## Selecting a crystal by its transverse speed of sound from among crystals of space group Imm2

We search 14 crystals of space group Imm2 for one whose transverse speed of sound equals 2.423 km/s within 0.080 km/s. Each candidate requires a calculation with PBE, carried out in VASP. For each candidate, the volume per atom has already been calculated. These values are collected in the following table.

```
candidate    volume per atom (Å³)
In5AsP4                     27.04
Al3As2P                     22.60
Ta2AsP                      16.75
MgZnCdO3                    13.72
Al2GaSb2As                  27.91
Mg3Se2S                     25.54
Zn4HgTe5                    30.84
Al3AsP2                     21.70
Al3SbAsP                    24.64
Al3Ga2Sb4As                 28.81
Cd2HgS3                     26.40
GaIn2As2P                   26.46
Zn4HgTeSe4                  26.10
Al2GaAsN2                   14.09
```

Earlier results for crystals of space group Imm2 show that those with a larger volume per atom mostly have a lower transverse speed of sound. This guides the choice of the next candidate.

Starting with Al2GaAsN2, the transverse speed of sound is found to be 3.841 km/s. Since the value lies above the target, Mg3Se2S follows, with its larger volume per atom of 25.54 Å³. It yields 2.474 km/s. The result falls within the tolerance, and the search among the crystals stops here after two runs.